## Exercise: a search through crystals that contain arsenic for a chosen longitudinal speed of sound

Here we search for a longitudinal speed of sound of 4.28 km/s, within 0.10 km/s, among 16 crystals that contain arsenic. Candidates are calculated one at a time with MACE-MPA-0 in MACE. We already know the mean atomic mass of all candidates. They are listed below.

```
candidate    structure  mean atomic mass (u)
AlB3Sb2As2          Pm                  56.6
Al2GaSb2As        Imm2                  73.7
GaB2As2P          P3m1                  45.4
GaIn3SbAs3        Pmm2                  95.1
VFeAs2          Pmn2_1                  64.2
In5As4P             Cm                  90.5
AlGa2As2P         P3m1                  57.9
MgHgPb2As4         I-4                 117.4
GaB5Sb2As4          Cm                  55.6
AlB2Sb2As         P3m1                  61.2
Bi2SbAs5Te6         Pm                 120.0
GaBiSbAs           R3m                 118.8
In3As2P           Imm2                  87.5
Ga2In3Sb4As        R3m                 104.6
VMnAsP            P3m1                  52.9
In5As2P3         I-4m2                  81.7
```

Earlier results tell us something useful here: among crystals that contain arsenic, the longitudinal speed of sound is mostly lower when the mean atomic mass is higher. The choice of candidates follows this trend.

We start with In5As2P3. Its longitudinal speed of sound is 4.45 km/s.

Too high. Next is In3As2P, whose mean atomic mass is higher, at 87.5 u. Its result is 4.22 km/s.

This lies within the tolerance of the target, so we have found our crystal.